We want the mean nearest-neighbour distance of Hf2TaSe3S3 (P3m1) to equal 2.546 Å, within 0.001 Å. The setting we vary is the biaxial strain in the (0001) plane. Each run is a PBE+D3(BJ) calculation in VASP. Only the following settings can be chosen for a run: -3.6, -2.4, -1.2 and 0 %.

Let us start with 0 %. The result is 2.555 Å.

The current value is too high. Here the physics helps, since stretching a crystal usually moves its atoms apart. The next setting is therefore -2.4 %. It gives 2.539 Å.

The last two runs define a straight line. That line hits the target near -1.4 %. We run at -1.2 %, the nearest setting, and obtain 2.547 Å.

The target is reached at -1.2 %. The calculated value there is 2.547 Å. We used three runs in total.

The next table repeats each run from the steps above. The rows follow the order of the runs.

\begin{tabular}{lr}
\hline
strain (\%) & mean nearest-neighbour distance (Å) \\
\hline
0 & 2.555 \\
-2.4 & 2.539 \\
-1.2 & 2.547 \\
\hline
\end{tabular}